Control of mean nearest-neighbour distance in NbMn2Al (Heusler) by biaxial strain in the (001) plane

Using SevenNet-0 in SevenNet, runs at several settings of the biaxial strain in the (001) plane are made until the mean nearest-neighbour distance of NbMn2Al (Heusler) lies within 0.0009 Å of 2.6024 Å. The available settings are limited to -0.5, 0, +0.5 and +1 %.

The search begins at +1 %, with a result of 2.6088 Å.

So far the value is too high. The next setting, +0.5 %, is chosen on the side indicated by the fact that stretching a crystal usually moves its atoms apart, and it gives 2.6040 Å.

The change was in the right direction, though too small, so 0 % is tried next, with 2.5996 Å.

None of the available settings gives a result within the tolerance. The target 2.6024 Å lies between the results of the neighbours 0 % and +0.5 %. The closer one is +0.5 %, at 2.6040 Å. A linear estimate places the target at about +0.32 %.